ZrPtSe4 (P2/m): finding the pressure that gives a target volume per atom

At which pressure does the volume per atom of ZrPtSe4 (P2/m) come to 21.4 Å³, within 0.1 Å³? This is determined here by calculations with PBE+D3(BJ), carried out in VASP. Runs can be performed at 0, 1.5, 3 and 6 GPa, and at no settings in between.

The search begins at 0 GPa, with a result of 22.2 Å³.

At this point the result is too high. It is known that pressure lowers the volume per atom. This points the search toward 1.5 GPa, where the value is 21.4 Å³.

This is within the tolerance of the target, so the search ends here.